This search varies the strain along [001] under uniaxial stress for LuVO4 (I4_1/amd). The target is an effective hole mass of 5.7 mₑ, give or take 0.1 mₑ. The calculations use r2SCAN in the unnamed plane-wave code. Calculations can be done for 0, +1.5, +3 and +4.5 % and for no other setting.

A run at 0 % comes first. It gives 6.7 mₑ.

The first run sat at the edge of the available settings. Its value came out too high. All remaining candidates lie on one side, and +1.5 % is next. It yields 5.7 mₑ. This result meets the target. The search stops after two runs.